### Selecting among crystals of space group I-4 that contain nitrogen by band gap

Which of 10 crystals of space group I-4 that contain nitrogen has a band gap of 1.8 eV, within 0.1 eV? To answer this, the band gap is calculated for one candidate at a time with PBE in CP2K.

Previous calculations give the volume per atom for each of the candidates. These values are set out in the table that follows.

\begin{tabular}{lr}
\hline
candidate & volume per atom (Å³) \\
\hline
Ge5SnN8 & 12.388 \\
Hf5GeN8 & 12.994 \\
TiSiGe2N4 & 13.566 \\
SiGe5N8 & 11.374 \\
ZnSi2GeN4 & 11.570 \\
HfSi4GeN8 & 10.934 \\
HfGe5N8 & 12.419 \\
SiGe2PbN4 & 13.955 \\
ZrSiGe2N4 & 14.641 \\
SiGe2SnN4 & 14.474 \\
\hline
\end{tabular}

For crystals of space group I-4 that contain nitrogen, previous results indicate that the volume per atom and the band gap tend to move in opposite directions, a larger volume per atom mostly accompanying a smaller band gap. The next candidate is chosen with this in mind. First, SiGe2PbN4 is calculated, giving a band gap of 0.0 eV. Since the result falls short of the target, SiGe5N8 is chosen next for its smaller volume per atom of 11.374 Å³. Its value is 1.9 eV. This is the crystal sought, as its value is close enough to 1.8 eV.